Task: find the biaxial strain in the (110) plane at which CaLaAlO4 (I4mm) has a band gap of 2.945 eV, give or take 0.009 eV. Each run uses PBE in VASP. Only a fixed set of settings is allowed: 0, +1, +2 and +3 %.

We start at 0 %. The result is 3.050 eV. Starting at an extreme setting gave a value that was too high. Only one direction is now open. The next run uses +1 % and returns 2.999 eV.

Fit a straight line to the last two points. It meets the target at about +2.1 %. So the next run is at +2 %, the nearest setting, and gives 2.942 eV. The target is met, so the search finishes.